Search among crystals of space group P-42_1m for a target minimum direct gap

The question is which of 11 crystals of space group P-42_1m has a minimum direct gap of 7.5 eV, within 0.1 eV. The minimum direct gap is calculated with HSE06@PBE in GPAW, one candidate at a time. The crystal structures had been relaxed with PBE before these calculations. The mean atomic mass is available for all candidates. The table shows it.

```
candidate   mean atomic mass (u)
MgZnF4                     27.61
HfSiO4                     45.10
Y2Si3N4O3                  30.51
Y2Si3As4O3                 50.81
AlGaTeO6                   35.59
Y2Si3P4O3                  36.16
ZrSiO4                     30.55
HfSnO4                     60.20
WSiO4                      45.99
Li3PSe2S2                  34.23
Lu2Si3N4O3                 44.85
```

Guide for the search: earlier results for crystals of space group P-42_1m. In these, the minimum direct gap is mostly smaller where the mean atomic mass is higher. Run 1: WSiO4. Result: 1.2 eV. The result falls short. The search moves to a lower mean atomic mass. The candidate is Y2Si3N4O3, at 30.51 u. The result is 4.8 eV. Since the value is too low, MgZnF4 follows. Its mean atomic mass of 27.61 u is lower. The calculation gives 7.5 eV. This crystal matches the target of 7.5 eV. The search is complete after three runs.